### Search over pressure for the minimum direct gap of ZnS (zinc blende)

The question was at which pressure the minimum direct gap of ZnS (zinc blende) reached 2.344 eV, within 0.020 eV. It was answered with PBEsol calculations in Quantum ESPRESSO. Runs were available for 0, 2.5, 5, 7.5 and 10 GPa, and only for these.

A first run was made at 0 GPa. It gave 2.095 eV. With the first run at the end of the range and its value too low, only one direction was left to search. The run at 2.5 GPa followed and returned 2.221 eV. The straight line through the last two points crossed the target at about 4.9 GPa. At 5 GPa, the nearest setting, the result was 2.334 eV. This was within the tolerance, and the search ended after three runs.